# Selection by mean nearest-neighbour distance among crystals that contain hafnium

This entry records a search among 14 crystals that contain hafnium for one with a mean nearest-neighbour distance of 1.9369 Å, to within 0.0300 Å. Candidates are calculated one after another using AM05 in VASP 6.6.1. The following table gives the known mean atomic mass of each candidate.

| candidate | mean atomic mass (u) |
|---|---|
| HfTi2C3 (P-3m1) | 51.71 |
| Hf2Pb2N3F3 (Pmmm) | 87.04 |
| HfMoSi (P-62m) | 100.84 |
| Ba2HfTiO6 (P4/mmm) | 59.70 |
| Hf4AlGeC2 (P-6m2) | 104.70 |
| Hf4TiSiGeSnO16 (Pmmm) | 51.55 |
| HfAl3 (I4/mmm) | 64.86 |
| HfSnO4 (Pmma) | 60.20 |
| Hf3TiB4 (Cmmm) | 78.32 |
| ZrHf3O8 (P-42m) | 62.89 |
| Hf2TiSiO8 (I-4m2) | 46.74 |
| Zr2HfC3 (P-3m1) | 66.16 |
| ZrHfN2 (P3m1) | 74.43 |
| Mg2HfTiO6 (Fm-3m) | 37.10 |

In earlier work on crystals that contain hafnium, crystals with a higher mean atomic mass have mostly shown a larger mean nearest-neighbour distance. The next candidate is chosen with this in mind.

For Hf3TiB4, the first candidate, the calculation gave 2.3255 Å. The result exceeds the target. The next candidate is therefore Hf4TiSiGeSnO16, whose mean atomic mass is lower at 51.55 u. Its result was 1.9305 Å. This identifies the crystal in question, and no further candidates were examined.